This search looks for the share of V replaced by Ti that gives V (bcc) a lattice parameter a of 2.9883 Å, within 0.0020 Å. Each run is a calculation with MACE-MPA-0 in MACE. The calculations could be run only at 0, 3.12, 6.25 and 12.5 %.

The first run, at 12.5 %, gives 3.0121 Å. The first run sat at one end of the range of settings, and its result came out too high. That leaves settings on one side only. The next run, at 3.12 %, gives 2.9874 Å.

That counts as a match for 2.9883 Å. The search stops after two runs. By interpolation, the value would hit 2.9883 Å exactly at roughly 3.46 %.